At which share of Se replaced by S does the lattice parameter a of CdSe (zinc blende) reach 5.883 Å, within 0.010 Å? Calculations with r2SCAN in the unnamed plane-wave code answer this. Only the values 0, 33.3, 66.7, 83.3 and 100 % can be sampled in the calculations.

We start at 33.3 %. The result is 6.047 Å.

The value is too high. A second run, at 83.3 %, is needed to see which way to go. It gives 5.920 Å.

A straight line through the last two runs reaches the target at about 98 %. The nearest available setting is 100 %, which gives 5.878 Å.

The value is within the tolerance. No further runs are needed. The search took three runs.